The aim is to find the share of P replaced by N that brings the entropy at 298 K of AlP (zinc blende) to 16.77 J/(K·mol of atoms) with a tolerance of 0.50 J/(K·mol of atoms). Calculations are carried out at the PBEsol level in Quantum ESPRESSO. No settings other than 0, 25, 50, 75 and 100 % were included in the calculations.

At 25 %, the first run returns 18.98 J/(K·mol of atoms).
This exceeds the target, and a single run does not indicate the direction of change, so a second run is performed at 50 %, giving 16.92 J/(K·mol of atoms).
Agreement with 16.77 J/(K·mol of atoms) is thus achieved within the tolerance, concluding the search after two runs.